Which pressure brings the mean nearest-neighbour distance of InB7N8 (Cmm2) to 1.4947 Å, within 0.0005 Å? The answer is sought with rev-vdW-DF2 in VASP 6.6.1. Calculations are available only at the following settings: 0, 2, 4 and 8 GPa.

Starting at 8 GPa, the run gives 1.4850 Å. So far the result is too low. It is known that pressure usually brings the atoms closer together. The search therefore continues with 4 GPa and obtains 1.4894 Å. Drawing a straight line through the last two results puts the target near -0.8 GPa. At the nearest setting, 0 GPa, the result is 1.4946 Å. With this value inside the tolerance, no further runs are needed.